Dependence of the mean nearest-neighbour distance of KNaO (half-Heusler) on pressure

Calculations with r2SCAN in VASP are used to find the pressure at which KNaO (half-Heusler) has a mean nearest-neighbour distance of 2.5691 Å, within 0.0200 Å. No settings other than 0, 5, 10, 15 and 20 GPa can be used for runs.

The first run, at 15 GPa, gives 2.4113 Å. The value obtained so far is too low. Since pressure usually brings the atoms closer together, 10 GPa was run next, and 2.4569 Å was obtained.

A linear estimate from the last two runs places the target at about −2.3 GPa. The run is made at 0 GPa, the nearest available setting, and gives 2.6024 Å. The results at 0 GPa and 10 GPa bracket the target. A run at 5 GPa is therefore made and yields 2.5169 Å. 2.5691 Å is bracketed by the results for 0 GPa and 5 GPa, two neighbouring settings, but neither result is within the tolerance, so no setting is found. The nearest result, 2.6024 Å, was obtained for 0 GPa. Interpolation along a straight line between the two gives about 1.9 GPa.